Screening crystals of space group Fm-3m for a target effective electron mass

Search among 13 crystals of space group Fm-3m for an effective electron mass of 0.43 mₑ, within 0.03 mₑ. Method: r2SCAN in VASP, one candidate per run.

For each candidate, the minimum direct gap is already available from earlier calculations. Values are listed below.

| candidate | minimum direct gap (eV) |
|---|---|
| Rb2KAlF6 | 7.63 |
| Sr3WO6 | 3.29 |
| La2ScAlO6 | 3.67 |
| Cs2NaYCl6 | 5.65 |
| Sr2ZrGeO6 | 4.81 |
| Li2NbBiO6 | 1.46 |
| Rb2PtI6 | 0.63 |
| K2NaAlF6 | 8.24 |
| Cs2NaBiBr6 | 3.68 |
| ScTaSn2O6 | 2.22 |
| Ba2BiAsO6 | 3.04 |
| Cs2GeH6 | 2.37 |
| HfTiSn2O6 | 2.16 |

For crystals of space group Fm-3m, earlier results indicate that minimum direct gaps and effective electron masses mostly rise together. Candidates are chosen accordingly. Starting with Ba2BiAsO6, the calculation gives 0.31 mₑ. Below target. Cs2NaBiBr6, whose minimum direct gap is larger at 3.68 eV, gives 0.46 mₑ. This crystal matches the target of 0.43 mₑ. The search ends after two runs.